Calculations with rev-vdW-DF2 in Quantum ESPRESSO are used to find a strain along [1-100] under uniaxial stress for Ga4TeSe3 (P6_3mc). At that setting, the band gap should equal 0.333 eV within 0.005 eV. Only the settings 0, +0.5, +1 and +1.5 % can be computed. Values between them are not available.

We begin at +1.5 %. The result is 0.229 eV. The value from the first run is too low. That run used the outermost setting, so nothing lies further in that direction. We therefore turn to +1 %, and obtain 0.263 eV. A linear estimate from the last two results points to about -0.03 %. We take the closest setting, 0 %, and obtain 0.335 eV. This is within the tolerance. No further run is needed.